For NbSiC2 (P6_3mc), the lattice parameter a depends on the pressure. Using PET-OMAD-S in UPET, we search for the pressure that gives 3.2057 Å, within 0.0050 Å. Consider only 0, 5, 10 and 20 GPa, since runs at any other setting are not possible here.

A first calculation at 20 GPa gives 3.1040 Å. The current result is too low. It is known that pressure usually shortens the lattice parameters. The search therefore moves to 10 GPa, which gives 3.1511 Å. From the last two runs, a linear estimate gives -1.6 GPa. The run at the nearest setting, 0 GPa, yields 3.2054 Å. This meets the target of 3.2057 Å within the tolerance. The search ends after three runs.

All runs are tabulated below in the order performed.

```
pressure (GPa)   a (Å)
20              3.1040
10              3.1511
0               3.2054
```